The question here is at which pressure the volume per atom of AlGa6Sb7 (Imm2) comes to 29.4 Å³, to within 0.1 Å³. Calculations with LAK in VASP 6.6.1 are used to find it. Only the following settings can be computed: 0, 1.5, 3 and 6 GPa.

Our starting point is 6 GPa. There the result is 27.8 Å³.

The result is too low. Physics helps with the next choice here: pressure lowers the volume per atom. Following this, we move to 3 GPa, which gives 29.1 Å³.

Since the last step went the right way without going far enough, we take 1.5 GPa, further along. It yields 29.8 Å³.

Since the neighbouring settings 1.5 GPa and 3 GPa give results on either side of the target of 29.4 Å³, and both fall outside the tolerance, the search cannot succeed with the settings available. The nearer result belongs to 3 GPa, at 29.1 Å³. Linear interpolation between the two suggests a setting of about 2.4 GPa.

To close, the runs are set out below in the sequence in which they were done.

| pressure (GPa) | volume per atom (Å³) |
|---|---|
| 6 | 27.8 |
| 3 | 29.1 |
| 1.5 | 29.8 |